Finding the biaxial strain in the (001) plane that gives MgZnO2 (P4/mmm) the wanted in-plane stress

This section looks for the biaxial strain in the (001) plane that brings the in-plane stress of MgZnO2 (P4/mmm) to −5.137 GPa within 0.900 GPa. Each run is a PBEsol calculation in VASP. Runs can only be done at the following settings: -3, -1.5, +1.5 and +3 %.

Starting at +3 %, we obtain 7.174 GPa. The result so far is too high. Since more stretching needs more tensile stress, the next run uses +1.5 %, which gives 3.978 GPa. A straight line through the last two runs reaches the target at about −2.8 %. The nearest setting available is −3 %, which gives −10.842 GPa. Drawing a straight line through the last two results, the target lies near −1.3 %. The nearest available setting, −1.5 %, gives −4.875 GPa. The result lies within the tolerance, which completes the search.

The table below lists every run described above, in the order in which it was made.

```
strain (%),in-plane stress (GPa)
3,7.174
1.5,3.978
-3,-10.842
-1.5,-4.875
```